# Setting the band gap of InN (wurtzite) by varying the share of In replaced by Al

We determine the share of In replaced by Al at which InN (wurtzite) has a band gap of 0.8 eV. The tolerance is 0.2 eV. Calculations use PBE as implemented in VASP. Calculations are available only at 0, 33.3, 50, 83.3 and 100 %.

We start at 50 %. This gives 1.4 eV. This value is too high. One run does not show the direction, so we try 33.3 %. It gives 0.9 eV. With this result inside the tolerance, the search stops.